### A wanted minimum direct gap among crystals that contain sulfur

Here 12 crystals that contain sulfur are searched for a minimum direct gap of 1.57 eV, within 0.08 eV. TASK runs in VASP 6.6.1 take them one after another. Geometries were taken from r2SCAN relaxations done before these calculations. Candidates with their known mean atomic mass:

| candidate | structure | mean atomic mass (u) |
|---|---|---|
| MgPb2Se2S | P3m1 | 104.78 |
| Ag2HgSnTe2S2 | Fmm2 | 106.80 |
| AlHgSbS | R3m | 95.35 |
| Ga2S3 | Imm2 | 47.13 |
| K2HgSnTe2S2 | Fmm2 | 89.60 |
| IrHS2 | R3m | 64.34 |
| CuSbS2 | Pnma | 62.36 |
| HfS2 | Fd-3m | 80.87 |
| Au2HgSnTe2S2 | Fmm2 | 129.07 |
| ZrS2 | Fd-3m | 51.78 |
| ZrSnS4 | I-4 | 56.36 |
| CuSiAsS | R3m | 49.65 |

Among crystals that contain sulfur, those with a higher mean atomic mass mostly have a smaller minimum direct gap, according to earlier results. The choice follows that.

1. Starting with ZrSnS4 gives 2.36 eV.
2. Too high. A crystal with a higher mean atomic mass comes next: HfS2, at 80.87 u. It gives 1.52 eV.

With this result, the crystal sought is identified.